# Searching crystals that contain nitrogen for a target net spin moment per atom

This part records a search among 12 crystals that contain nitrogen for a net spin moment per atom of 0.395 μB, within 0.060 μB. Each candidate was calculated on its own with PW91 in FLEUR MaX-R8.1. Before these calculations, the crystal structures were relaxed with PBE.

For reference, this table shows the density of states near the Fermi level of each candidate from earlier calculations.

```
candidate	structure	DOS within 0.2 eV of the Fermi level (states/eV per atom)
TmN	rock salt	5.09
AlFeAsN	P3m1	0.81
MnIr3N	Pm-3m	0.84
CrW3N4	R-3m	0.44
Nb3CrN4	R-3m	0.49
TaCrN2	Pmm2	0.47
Mn2Fe2N	Cmmm	1.08
Cd2Co6CN	P4/mmm	1.03
Mn2Ni2N	Cmmm	0.74
FeN	rock salt	1.31
Ti2CrCN2	P-3m1	0.30
Mn6Cd2CN	P4/mmm	0.74
```

Earlier results show that, among crystals that contain nitrogen, a higher density of states near the Fermi level mostly goes with a larger net spin moment per atom. This guided which candidate I tried next.

1. First I calculated AlFeAsN and got 0.913 μB.
2. The result was above the target, so the next run was Ti2CrCN2, with its lower density of states near the Fermi level of 0.30 states/eV per atom. It gave 0.397 μB.

With this result within the tolerance, the search is over after two runs, and this is the crystal I was after.